The aim is to find which of 12 crystals that contain yttrium has a volume per atom of 10.21 Å³, within 0.50 Å³. The volume per atom is calculated for one candidate at a time with PBEsol in VASP 6.6.1. For every candidate, the mean atomic mass is known beforehand, as shown below.

| candidate | mean atomic mass (u) |
|---|---|
| Lu3YZr4Hf8 (P-6m2) | 150.4 |
| LaYS3 (P3m1) | 64.8 |
| YC2 (I4/mmm) | 37.6 |
| Y4Se3 (R-3m) | 84.6 |
| LaYIn2O6 (P3m1) | 55.3 |
| LuYO3 (P2/m) | 62.4 |
| YAlGa2O6 (R3) | 35.1 |
| YNiPb3 (Cmmm) | 153.8 |
| La3YSc4O12 (Pm) | 43.9 |
| Lu2Y3AlO9 (P31m) | 52.5 |
| Y4AlN5 (R-3m) | 45.3 |
| YTiGe (P4/nmm) | 69.8 |

Earlier results for crystals that contain yttrium show that those with a higher mean atomic mass mostly have a larger volume per atom. This was used to guide the choice of the next candidate.

The first candidate is Y4AlN5, and its volume per atom comes out as 13.10 Å³. The result is above the target, so we choose a crystal with a lower mean atomic mass, namely YAlGa2O6 (35.1 u). It gives 10.44 Å³. The result matches the target of 10.21 Å³ within the tolerance, so this crystal is the one sought.